Task: find which of 9 crystals of space group P3m1 had a band gap of 1.5 eV, within 0.1 eV. The band gap was calculated with HSE06@PBE in GPAW, one candidate at a time. The crystal structures had been relaxed with r2SCAN+D3(BJ) before these calculations. The mean atomic mass of each candidate was already known:

| candidate | mean atomic mass (u) |
|---|---|
| Ga2SeS | 62.62 |
| Ga8Te3Se5 | 83.46 |
| W4Te3Se5 | 126.08 |
| SnPBr | 76.53 |
| GaIn3Te4 | 115.57 |
| Sn5Se7S3 | 82.84 |
| ZrSnSe2S2 | 72.00 |
| PtSnSe2S2 | 89.31 |
| AlGaTe2 | 87.98 |

Previous results for crystals of space group P3m1 had shown that the band gap was mostly smaller where the mean atomic mass was higher. This was used to pick candidates.

The first crystal calculated was W4Te3Se5, with a result of 0.6 eV. Since the value was too low, the next candidate needed a lower mean atomic mass. Ga8Te3Se5, at 83.46 u, was run and gave 1.1 eV. To bring the value up toward the target, a lower mean atomic mass was tried: Ga2SeS, at 62.62 u, which gave 2.0 eV. A linear estimate gave a mean atomic mass of about 74.20 u for the target. Among the remaining crystals, ZrSnSe2S2 (72.00 u) came nearest. It gave 1.3 eV. Stopped the search after four runs. The results and the search rule placed the mean atomic mass of the wanted crystal between 62.62 u and 72.00 u. No remaining candidate had a mean atomic mass in that range. The closest was ZrSnSe2S2, with 1.3 eV.